Calculations with PET-MAD-S 1.6 in UPET 0.3.1 were used to find the strain along [100] under uniaxial stress at which ZrHfSi2O8 (I-4m2) attains a density of 5.827 g/cm³, within 0.009 g/cm³. Runs are restricted to the settings -2.4, -1.2, 0, +1.2 and +2.4 %.

The search was begun at +1.2 %, where 5.734 g/cm³ was obtained. Because stretching a crystal usually lowers its density, a value that is too low indicates on which side the next setting should lie. Accordingly, -1.2 % was tried, with a result of 5.824 g/cm³. The target of 5.827 g/cm³ was thus met within the tolerance, and no further runs were made.